### In-plane stress of InPt3 (Cu3Au type) as a function of biaxial strain in the (111) plane

Problem: find the biaxial strain in the (111) plane at which the in-plane stress of InPt3 (Cu3Au type) reaches 2.065 GPa within 0.400 GPa. The in-plane stress is calculated with SevenNet-l3i5 in SevenNet 0.13.0. The set of permitted settings is restricted to -1.6, -0.8, +0.8 and +1.6 %.

A first calculation at +1.6 % returns 3.505 GPa.

Present result: too high. Relevant relation: more stretching needs more tensile stress. Next setting: +0.8 %. Result at +0.8 %: 1.880 GPa.

The result lies within the tolerance, so the search ends here.